**Which share of Sr replaced by Pb gives Sr2CuO3 (Immm) the wanted density**

This search sought the share of Sr replaced by Pb giving Sr2CuO3 (Immm) a density of 5.352 g/cm³, within 0.200 g/cm³. All runs used r2SCAN with the unnamed code. Runs were possible only at 0, 25, 50, 75 and 100 %.

The search started at 25 %, which gave 6.564 g/cm³. Too high, but one point did not fix the direction. A second run at 75 % gave 8.645 g/cm³. The last step went the wrong way, so the next run was at 0 %, on the other side. It gave 5.486 g/cm³. The tolerance was met at this point, and the search for 5.352 g/cm³ was complete.

For reference, each run is listed below in order of execution.

| share replaced (%) | density (g/cm³) |
|---|---|
| 25 | 6.564 |
| 75 | 8.645 |
| 0 | 5.486 |